# The volume per atom of SiO2 (rutile) as a function of biaxial strain in the (001) plane: work so far

Using BKS in LAMMPS 22 Jul 2025, we search for the biaxial strain in the (001) plane that brings the volume per atom of SiO2 (rutile) to 7.413 Å³, accepting any result within 0.030 Å³. The available settings are -3, -1.5, 0, +1.5 and +3 %, and any answer must come from this list.

Our first calculation was done at 0 %. It gives 7.624 Å³. Our current value was too high. Physics helps here: stretching a crystal usually gives it more volume. That fixes the side of the next setting, -3 %, and the run there gave 7.316 Å³.

The last two runs define a straight line that crosses the target at about -2.1 %. At -1.5 %, the closest setting we can use, the result is 7.467 Å³. The search ends without a match. The target, 7.413 Å³, falls between the results for the neighbouring settings -3 % and -1.5 %, and both lie outside the tolerance. We report -1.5 %, with 7.467 Å³, as the closest. A linear interpolation suggests the target would be reached at about -2.0 %.